Calculations with MS2 in VASP are used to find the pressure at which the lattice parameter b of Ge6TeSe5 (C2/m) is 3.950 Å, within 0.007 Å. Calculations can be carried out only at 0, 2, 4 and 8 GPa.

A first calculation at 0 GPa gives 3.991 Å. The current value is too high. It is known that pressure usually shortens the lattice parameters. The search therefore moves to 4 GPa, which yields 3.914 Å. A straight line through the last two runs reaches the target at about 2.1 GPa. The nearest available setting, 2 GPa, gives 3.949 Å. This value meets the target of 3.950 Å within the tolerance, and no further run is needed.

All runs discussed in this section are summarised in the table below, in the order of execution.

| pressure (GPa) | b (Å) |
|---|---|
| 0 | 3.991 |
| 4 | 3.914 |
| 2 | 3.949 |